Among 10 crystals of four elements, the search looks for a band gap of 4.325 eV, within 0.100 eV. Each candidate receives its own calculation with B3LYP in the unnamed plane-wave code. The calculations use crystal structures relaxed beforehand with another method, PBEsol.

For every candidate, the mean atomic mass is already known and appears in the table.

| candidate | structure | mean atomic mass (u) |
|---|---|---|
| Ba2HfTiO6 | Fm-3m | 60 |
| La2MnCdO6 | R-3 | 54 |
| HgPb3Te3S | Pmm2 | 155 |
| ZnPb3Te2Se2 | R3m | 138 |
| Ba2SrTi3O9 | P4/mmm | 43 |
| Li2BiAsO6 | R3 | 39 |
| Sr2ZrTiO6 | P4/mcc | 41 |
| Sn4TeSeS6 | R3m | 73 |
| AlGaCu2O4 | P-3m1 | 36 |
| YScInN3 | P3m1 | 48 |

For crystals of four elements, earlier results link a higher mean atomic mass to a smaller band gap in most cases. The choice of the next candidate follows this trend.

Starting with HgPb3Te3S, the search obtains 1.146 eV. That is too low, so the next candidate has a lower mean atomic mass: La2MnCdO6, with a mean atomic mass of 54 u. It gives 3.961 eV. The last two results, joined by a straight line, point to a mean atomic mass of about 41 u. Sr2ZrTiO6 (41 u) lies nearest and gives 4.348 eV. The search ends here, after three runs, with this crystal as the answer.